This memo records a search for the biaxial strain in the (0001) plane at which ZrHfCN (R3m) reaches a mean nearest-neighbour distance of 2.2714 Å, give or take 0.0010 Å. All runs use PET-OMAD-S in UPET 0.3.1. For this check, calculations are possible at -2.25, -1.5, -0.75 and 0 % only, and I cannot add intermediate settings.

The first run, at 0 %, gives 2.2790 Å. It is known that stretching a crystal usually moves its atoms apart. The value I have is too high, so I stepped to -1.5 % on the appropriate side and obtained 2.2636 Å. From the last two runs, a linear estimate points to about -0.74 %, so I chose -0.75 % as the nearest available setting. It gives 2.2712 Å. That is within tolerance, so I stopped there.